Calculations with SevenNet-l3i5+D3(BJ) in SevenNet 0.13.0 are performed on one candidate at a time to find which of 14 crystals of space group R3 that contain oxygen has a minimum optical phonon frequency of 131.4 cm⁻¹, within 4.0 cm⁻¹. Each candidate's mean atomic mass, already known, is given in the table below.

| candidate | mean atomic mass (u) |
|---|---|
| Mg2HfTiO6 | 37.1 |
| Y3AlO6 | 39.0 |
| Y3SbO6 | 48.4 |
| MgCdGe2O6 | 37.8 |
| Mg2TiSiO6 | 22.1 |
| Cu2GeSnO6 | 41.4 |
| ScAlGa2O6 | 30.7 |
| Cd2GeSnO6 | 51.2 |
| TiZn2GeO6 | 34.7 |
| NaLiNbSbO6 | 34.1 |
| LaScFeBiO6 | 54.5 |
| La5AlO9 | 57.7 |
| La5ScO9 | 58.9 |
| KLiNbSbO6 | 35.7 |

Earlier results indicate that, within crystals of space group R3 that contain oxygen, the minimum optical phonon frequency mostly falls as the mean atomic mass rises: those with a higher mean atomic mass have a lower minimum optical phonon frequency. The search was directed on this basis.

The first candidate is La5AlO9, for which a minimum optical phonon frequency of 41.7 cm⁻¹ is obtained. The value is too low, and MgCdGe2O6, having a lower mean atomic mass of 37.8 u, is therefore examined. It gives 129.1 cm⁻¹. The target of 131.4 cm⁻¹ is reached within the tolerance, and the search was completed after two runs with this crystal.